Among 13 crystals that contain sulfur, which one has a minimum direct gap equal to 1.40 eV, to within 0.04 eV? We answer this by calculating the minimum direct gap of candidates in turn, using GFN1-xTB in tblite 0.8.0.

The table lists the candidates together with their mean atomic masses, which are already known.

```
candidate   structure  mean atomic mass (u)
WSeS             Imm2                  98.3
W3MoSe4S4        P3m1                  91.0
W2Mo2Se7S          Pm                  95.4
W2Mo2Se3S5       P3m1                  79.7
WMo3Se7S         P3m1                  88.0
W3MoS8           Imm2                  75.3
ZrMoS5             Pm                  49.6
W2Mo2Se7S          Cm                  95.4
W2SeS3            R3m                  90.5
W4Se5S3            Pm                 102.2
W2SeS3             Pm                  90.5
W4SeS7           P3m1                  86.6
Zr3HfS8         P-42m                  59.1
```

Previous results for crystals that contain sulfur suggest that a higher mean atomic mass generally accompanies a larger minimum direct gap. The choice of candidate is guided by this.

We begin with W2Mo2Se3S5, and its minimum direct gap is found to be 0.68 eV.

Since the value is too low, we choose WSeS, with a higher mean atomic mass of 98.3 u, and obtain 1.80 eV.

A straight line through the last two results puts the target at a mean atomic mass of about 91.7 u. Of the candidates left, W3MoSe4S4 (91.0 u) comes nearest, and it gives 0.99 eV.

That is too low, so we turn to a crystal with a higher mean atomic mass: W2Mo2Se7S (Pm), whose mean atomic mass is 95.4 u. It gives 1.38 eV.

With this result we have found the crystal sought, and the search ends.